The task was to find which of 14 crystals of space group I4/mmm had a density of 6.56 g/cm³, within 0.20 g/cm³. The density was calculated with PBE in VASP for one candidate at a time.

The following table lists the candidates with their mean atomic mass, which did not need to be calculated.

```
candidate  mean atomic mass (u)
GeCl3                        45
SiC3                         16
Pb2F                        144
Si2C                         23
Y2GeS                        71
InSb                        118
ScSiP                        35
RbNa3Te2                     68
PbAs3                       108
Al4Ru3                       59
PdSn2S4                      67
Si2BiTe2                    104
SbAs3                        87
AlPd4                        91
```

Among crystals of space group I4/mmm, a higher mean atomic mass had mostly come with a higher density in earlier results, so this trend was followed when picking candidates.

1. For the first candidate, PdSn2S4, the density was 5.08 g/cm³.
2. This was too low, so a crystal with a higher mean atomic mass was chosen next: SbAs3, whose mean atomic mass was 87 u. It gave 6.56 g/cm³.

The result was within the tolerance, so this crystal was the one looked for.